## Finding the biaxial strain in the (001) plane that gives Si (C2/m) a chosen maximum zone-centre phonon frequency without LO shift

Our task is to find the biaxial strain in the (001) plane at which Si (C2/m) has a maximum zone-centre phonon frequency without LO shift of 538.8 cm⁻¹, within 0.5 cm⁻¹. Calculations with r2SCAN, run in the unnamed plane-wave code, will answer it. We can carry out runs at -0.8, 0, +0.8 and +1.6 % and at no other settings.

Starting at 0 %, we find 542.2 cm⁻¹.

We are above the target, and one run cannot show the way. A second run, at +1.6 %, gives 535.2 cm⁻¹.

By a straight-line estimate from the two latest runs, we need about +0.78 %. The closest setting is +0.8 %, which gives 538.6 cm⁻¹.

This is within the tolerance, and the search ends here after three runs.